The biaxial strain in the (100) plane at which NbP (I4_1md) reaches a given volume per atom

The runs below search for the biaxial strain in the (100) plane that gives NbP (I4_1md) a volume per atom of 15.4 Å³, allowing 0.1 Å³ either way. They were done with PBE in VASP 6.6.1. The settings covered by the runs are -4.5, -3, -1.5 and 0 %. No other settings can be checked with this data.

The search starts at 0 %, where the result is 16.0 Å³.

The current value is too high, and stretching a crystal usually gives it more volume. The search therefore moves to -3 %, which gives 15.4 Å³.

Since this falls within the tolerance, the search is complete.